Target: a lattice parameter b of 5.4623 Å for Mg10GeBi (C2), within 0.0080 Å, reached by adjusting the pressure. Method: PBEsol, in SIESTA. The possible settings for a run are limited to 0, 1.5, 3 and 4.5 GPa, so the answer has to be found among these values.

Starting at 4.5 GPa, the result is 5.2986 Å. Because pressure usually shortens the lattice parameters, a result that is too low tells us which side to search next. The protocol takes 1.5 GPa and obtains 5.3985 Å. A linear estimate from the last two points puts the target near -0.4 GPa, so the run is made at 0 GPa, the closest setting available, and gives 5.4569 Å. This is within tolerance: 0 GPa gives 5.4569 Å, close enough to 5.4623 Å. That concludes the search after three runs.